### Locating the pressure at which TaNbAl4Ni2 (Cm) attains a target mean nearest-neighbour distance

For TaNbAl4Ni2 (Cm), we seek the pressure that yields a mean nearest-neighbour distance of 2.646 Å to within 0.002 Å, by means of PBEsol calculations in VASP 6.6.1. No settings other than 0, 2.5, 5, 7.5 and 10 GPa were included in the calculations.

At 10 GPa, the first run returns 2.605 Å. The present value is too low. Because pressure usually brings the atoms closer together, the appropriate next setting is 7.5 GPa, and this yields 2.614 Å. The last two runs, joined by a straight line, indicate a setting of about −1.4 GPa. The nearest available choice is 0 GPa, returning 2.646 Å. The target is reproduced within the tolerance, and the search terminates at this point.